The task is to find the biaxial strain in the (001) plane giving AlRu (CsCl type) a density of 7.691 g/cm³, to within 0.010 g/cm³. Runs are done with optB88-vdW in VASP 6.6.1. Only the settings 0, +0.8, +1.6 and +2.4 % are available for runs.

We start at 0 % and obtain 7.863 g/cm³. The value so far is too high. Since stretching a crystal usually lowers its density, the next run used +1.6 %, which gave 7.732 g/cm³.

A straight line through the last two runs reaches the target at about +2.10 %. The nearest available setting, +2.4 %, gives 7.664 g/cm³. Outcome: no suitable setting. The results for the neighbours +1.6 % and +2.4 % enclose 7.691 g/cm³, both outside the tolerance. +2.4 % is closest, giving 7.664 g/cm³. The line through both results meets the target at roughly +2.08 %.